Target: a mean nearest-neighbour distance of 2.135 Å for Sr2HfTiO6 (P4/mmm), within 0.003 Å. Variable: pressure. Method: PBE in Quantum ESPRESSO 7.5. The set of possible settings is fixed. It consists of 0, 5, 10 and 15 GPa.

Start at 0 GPa. Result: 2.152 Å. Because pressure usually brings the atoms closer together and the current value is too high, the next setting to try is 5 GPa. This yields 2.133 Å.

The result is close enough to the target 2.135 Å. No further run is needed. Exactly 2.135 Å lies at roughly 4.47 GPa, by interpolation between the runs.